# Dependence of the band gap of BiSbTe3 (Pmc2_1) on biaxial strain in the (001) plane

The aim is to find the biaxial strain in the (001) plane at which the band gap of BiSbTe3 (Pmc2_1) reaches 0.349 eV, within 0.004 eV. Calculations with PBE+D3(BJ) in VASP are used to answer this. Because the runs were restricted to -0.8, 0, +0.8 and +1.6 %, intermediate settings are not considered here.

Starting at +1.6 %, the calculation returns 0.375 eV.

Because the opening run at the extreme end of the range already produced a value above the target, the search could move in one direction only. At 0 % the result was 0.351 eV. The result is close enough to the target value of 0.349 eV, so the search ends after two runs.